At which biaxial strain in the (0001) plane does the effective electron mass of HfS2 (CdI2 type) reach 0.67 mₑ, within 0.01 mₑ? Calculations with r2SCAN in VASP 6.6.1 answer this. Structures used here come from an earlier relaxation with PBE+D3(BJ). Runs are available only at -3, -1.5, 0 and +1.5 %.

At −1.5 %, the first result is 0.52 mₑ. This is too low, and one run does not show which way to go. A second run at −3 % gives 0.46 mₑ. A straight line through the last two runs reaches the target at about +2.3 %. The nearest available setting, +1.5 %, gives 0.67 mₑ. The value is close enough to the target, so no further run is needed. The search took three runs.